Using r2SCAN in VASP, we determine the biaxial strain in the (001) plane at which KTaO3 (cubic perovskite) attains a density of 7.21 g/cm³, to within 0.02 g/cm³. We compute this quantity only at -3, -2, -1 and 0 %.

The first run, at 0 %, gives 6.98 g/cm³. So far the value is too low. The known trend that stretching a crystal usually lowers its density points toward -1 %, and the run there produces 7.09 g/cm³. A linear estimate from the last two runs puts the target near -2.1 %, so we run at -2 %, the closest available setting, and obtain 7.21 g/cm³. With this value inside the tolerance around the target of 7.21 g/cm³, the search concludes.